Finding the biaxial strain in the (001) plane at which HgO (Pnma) reached a chosen strain normal to the plane

For HgO (Pnma), the biaxial strain in the (001) plane was varied to bring the strain normal to the plane to 1.2 %, within 0.2 %. Each run was an rVV10 calculation in the unnamed plane-wave code. The only settings at which runs could be carried out were -2, -1, +1 and +2 %.

The first setting tried was -2 %, and the result was 2.4 %. At this point the value was too high. From physics, a crystal that is stretched in a plane usually gets thinner across it. Following this, +1 % was run next and gave -1.1 %. A straight line through the last two runs reached the target at about -1.0 %. The nearest available setting was -1 %, which gave 1.2 %. Since this lay within the tolerance, no further runs were needed, and three runs had been made in total.